For TiSi2GeO8 (Immm), I want to know at which biaxial strain in the (100) plane the strain normal to the plane equals −1.215 % to within 0.100 %. I run Quantum ESPRESSO 7.5 with PBEsol at a series of settings to find out. I can only run calculations at the following settings: -2, -1, +1 and +2 %.

My first calculation was at −1 %. The result is 0.674 %. The value so far was too high. Since a crystal that is stretched in a plane usually gets thinner across it, I moved to +1 %, on the side this points to, and obtained −0.608 %. A straight line through the last two runs reaches the target at about +1.9 %. The nearest available setting is +2 %, which gives −1.174 %. This result lies within the tolerance, and I ended the search at this point.